Choice of the biaxial strain in the (100) plane for a prescribed mean nearest-neighbour distance of NbP (I4_1md)

At which biaxial strain in the (100) plane does NbP (I4_1md) attain a mean nearest-neighbour distance of 2.5166 Å (tolerance 0.0010 Å)? This is addressed with PBE calculations performed in VASP. Calculations are available only at the following settings: -2.4, -1.6, -0.8 and 0 %.

The search starts at 0 %, giving 2.5420 Å. The result so far is too high. Given that stretching a crystal usually moves its atoms apart, -1.6 % is chosen next and yields 2.5249 Å. The linear estimate is -2.38 %. The nearest setting, -2.4 %, is calculated next and gives 2.5168 Å. This agrees with the target within the tolerance. The search ends after three runs.